Which biaxial strain in the (010) plane gives Hf2NiCu (Amm2) a density of 12.297 g/cm³, within 0.010 g/cm³, is the question here, and calculations with PBEsol in Quantum ESPRESSO 7.5 settle it. Only the settings -0.8, 0, +0.8 and +1.6 % enter the calculations, so the answer must come from among them.

A first run at 0 % returns 12.367 g/cm³. The search now has a value that is too high. Because stretching a crystal usually lowers its density, it turns to +1.6 %, and this run produces 12.237 g/cm³. The two most recent runs define a straight line that meets the target at about +0.86 %. The run at +0.8 %, the nearest available setting, gives 12.302 g/cm³. This meets the target of 12.297 g/cm³ within the tolerance, so no further runs are needed.